For Ti2SiN (R-3m), we need the biaxial strain in the (11-20) plane at which its density comes to 4.46 g/cm³ within 0.01 g/cm³. We find it with PET-OMat-S runs in UPET. The available settings are 0, +0.75, +1.5 and +2.25 %, and runs are limited to these.

First, at 0 %: 4.52 g/cm³. It is known that stretching a crystal usually lowers its density. As the current value is too high, the search moves to +0.75 % and obtains 4.49 g/cm³.

A straight line through the last two runs reaches the target at about +1.50 %. The nearest available setting is +1.5 %, which gives 4.46 g/cm³. That is close enough to the target of 4.46 g/cm³, and the search stops here.